Among 16 crystals that contain zinc, we look for a shear modulus of 110 GPa, within 4 GPa. The shear modulus of each candidate is calculated in turn, with PET-MAD-S 1.6+D3(BJ) in UPET 0.3.1.

The table below lists the mean nearest-neighbour distance of each candidate, taken from earlier calculations.

| candidate | structure | mean nearest-neighbour distance (Å) |
|---|---|---|
| Zn3CdBr2Cl6 | P3m1 | 2.53 |
| Zn2SiGeN4 | Pc | 1.84 |
| MgZn2CdTeS3 | Pmm2 | 2.42 |
| ZnS | zinc blende | 2.32 |
| ZnHgS2 | P3m1 | 2.38 |
| Zn2TeS | P3m1 | 2.40 |
| Zn2Cd4Te5S | P1 | 2.60 |
| Zn2Cd4TeS5 | P3m1 | 2.45 |
| ZnTe | R3m | 2.63 |
| Mg2ZnCdTe4 | P-4m2 | 2.73 |
| Mg3ZnSi2Ge2N8 | P1 | 1.85 |
| ZnAlPS | R3m | 2.31 |
| MgZn3F8 | Immm | 1.99 |
| ZrZn4SiGeSnN8 | P1 | 1.89 |
| ZnPbTeSe | R3m | 2.68 |
| ZnCd3Te3S | R3m | 2.56 |

Earlier results for crystals that contain zinc show that those with a larger mean nearest-neighbour distance mostly have a lower shear modulus. We use this to guide the choice.

1. The first candidate is Mg3ZnSi2Ge2N8, and its shear modulus comes out as 104 GPa.
2. The result is below the target, so the next candidate should have a smaller mean nearest-neighbour distance. We take Zn2SiGeN4, whose mean nearest-neighbour distance is 1.84 Å, and get 112 GPa.

This result agrees with 110 GPa within the tolerance, and the search ends with this crystal after two runs.